The question is which of 10 crystals that contain nitrogen has a band gap of 5.0 eV, within 0.2 eV. I calculated the band gap for one candidate at a time, with HSEsol in the unnamed plane-wave code. The structures were not relaxed with the method used here. That step was done with PBE. Below is the mean atomic mass of each candidate, known before the search.

```
candidate,structure,mean atomic mass (u)
Sc2Co2N3Cl3,P-6m2,35.6
Ga2PN,P-4m2,46.1
TaN,rock salt,97.5
GaN,rock salt,41.9
ScAl3Ga2N6,C2/m,29.1
GaBPN,P3m1,31.4
ScIn2N3,Cmc2_1,52.8
Al3InN4,P3m1,31.5
ScGaIn2N4,I-4,50.0
NaNO3,R-3c,17.0
```

For crystals that contain nitrogen, earlier results link the two properties in opposite directions. Those with a higher mean atomic mass mostly have a smaller band gap. I picked candidates on that basis. I started with Al3InN4, which gives 2.4 eV. This falls short. NaNO3 has a lower mean atomic mass, 17.0 u, so I tried it next. It gives 5.0 eV. So this is the crystal that meets 5.0 eV.